Which biaxial strain in the (010) plane gives Ti4CN3 (C2/m) a strain normal to the plane of 0.571 %, within 0.100 %? Runs with MACE-MPA-0 in MACE are carried out until this is settled. Runs are available at -2, -1, +1 and +2 % and at no other settings.

The run at -2 % serves as a starting point and gives 1.162 %. Because the current value is too high and a crystal that is stretched in a plane usually gets thinner across it, the setting is moved accordingly. The run at +1 % gives -0.540 %. From the last two runs, a linear estimate gives about -1.0 %. The next run is made at -1 %, the setting closest to it, with the result 0.567 %. Since this is within the tolerance, the search is complete.

The runs described in this section are listed below in chronological order.

| strain (%) | normal strain (%) |
|---|---|
| -2 | 1.162 |
| 1 | -0.540 |
| -1 | 0.567 |